For GaAlN2 (P3m1), we search for the biaxial strain in the (0001) plane that yields an effective hole mass of 0.66 mₑ within 0.01 mₑ, running PBEsol calculations in ABINIT 10.8.3. Only the settings 0, +1.5, +3 and +4.5 % enter the calculations, so the answer must come from among them.

The search starts at +3 %, where the result is 0.56 mₑ. The first value is too low, but the way up is not yet clear. A run at 0 % gives 0.66 mₑ. With this result inside the tolerance, the search concludes.